This record asks which of 10 crystals of space group P-6m2 that contain germanium has a density of states near the Fermi level of 0.502 states/eV per atom, to within 0.007 states/eV per atom. The density of states near the Fermi level is calculated for one candidate at a time with PBEsol in GPAW. Earlier calculations give the following values of volume per atom for the candidates:

```
candidate  volume per atom (Å³)
Pt4SiGe                    15.0
Ni4SiGe                    11.1
Li2CdGe                    18.3
SrAlGe                     24.9
Mn6GePb                    12.8
TaRuGe                     15.1
CaAlGe                     22.4
NbRuGe                     15.1
Ti4ZnGeC2                  13.2
Pd4SiGe                    14.3
```

For crystals of space group P-6m2 that contain germanium, earlier results link a larger volume per atom to a lower density of states near the Fermi level in most cases, so candidates were chosen with this in mind.

Starting with CaAlGe, the calculated density of states near the Fermi level is 0.346 states/eV per atom.

The value is below the target, so Li2CdGe is chosen for its smaller volume per atom of 18.3 Å³. Its result is 0.474 states/eV per atom.

To bring the value up, a candidate with a smaller volume per atom is needed. TaRuGe, whose volume per atom is 15.1 Å³, gives 0.497 states/eV per atom.

The search ends with this crystal, whose result is within the tolerance.